**Share of Ru replaced by Os needed for a chosen lattice parameter c in TaRu (Imma)**

The aim here is to find the share of Ru replaced by Os at which TaRu (Imma) has a lattice parameter c of 3.126 Å, give or take 0.002 Å. Each run uses PET-MAD-S 1.6 in UPET. Runs can be done only at 0, 25, 50, 75 and 100 %, and at no other settings.

First up is 50 %, giving 3.142 Å. Since the result is above the target and one run cannot show the way, the next run is at 25 %. It comes out at 3.133 Å. A straight line through the last two runs reaches the target at about 6 %. The nearest available setting is 0 %, which gives 3.126 Å. Close enough to 3.126 Å, so no further runs are needed.